## Finding the biaxial strain in the (010) plane at which Ge2Bi2Te5 (Cm) reaches the wanted volume per atom

My goal was a volume per atom of 30.7 Å³ for Ge2Bi2Te5 (Cm), within 0.1 Å³, by adjusting the biaxial strain in the (010) plane. I did the calculations in UPET 0.3.1 at the PET-OMAD-S level. Any run I do has to be at one of -2, -1, 0, +1 and +2 %, as no other settings are possible.

Starting at 0 %, I got a value of 31.3 Å³.
The value so far was too high. Since stretching a crystal usually gives it more volume, I knew which side to go to, and the next run at -2 % gave 30.1 Å³.
From a linear estimate based on the last two results, the target should lie near -1.0 %. I ran the closest available setting, -1 %, and got 30.7 Å³.
That falls within the tolerance, so I did not need further runs. It took three runs in all.